# The biaxial strain in the (0001) plane that gives Al4GaAs4P (R3m) a chosen volume per atom

For Al4GaAs4P (R3m), the volume per atom depends on biaxial strain in the (0001) plane. The aim is a value of 21.739 Å³, within 0.070 Å³. The calculations are done with r2SCAN in the unnamed plane-wave code. The settings at which a calculation may be performed are restricted to -2, -1, 0, +1 and +2 %.

The first run is at 0 %. It gives 22.370 Å³.

So far the result was too high. It is known that stretching a crystal usually gives it more volume. That pointed to -2 % as the next setting. The run gave 21.698 Å³.

The target is 21.739 Å³, and this is within the tolerance. We stop here.

The runs can be interpolated. They place the exact value of 21.739 Å³ near -1.88 %.